Using SIESTA with PBE+D3, we vary the pressure for LiBC (P6_3/mmc) until its mean nearest-neighbour distance comes to 1.80 Å, within 0.01 Å. The available runs cover 0, 3, 6 and 12 GPa and no other settings.

The first run, at 0 GPa, gives 1.85 Å.

The current result is too high, and pressure usually brings the atoms closer together. The search accordingly continues with 6 GPa and obtains 1.82 Å.

A linear estimate from the last two runs puts the target near 10.0 GPa. We run at 12 GPa, the closest available setting, and obtain 1.80 Å.

With this, the target is met and the search is complete.